What we set out to find was the biaxial strain in the (0001) plane that brought the in-plane stress of CaIn2 (P6_3/mmc) to −1.8 GPa within 0.3 GPa, using r2SCAN calculations in VASP. Only the settings -2.4, -1.2, +1.2 and +2.4 % are admissible for the calculations.

We started at −2.4 % and got −3.4 GPa. Since more stretching needs more tensile stress, and our value was too low, we went to +1.2 % next. It came out at 1.4 GPa. The linear estimate from the last two runs put the target at about −1.2 %, so we went to −1.2 %, the nearest available setting. That gave −1.6 GPa. So we had hit the target within the tolerance and stopped.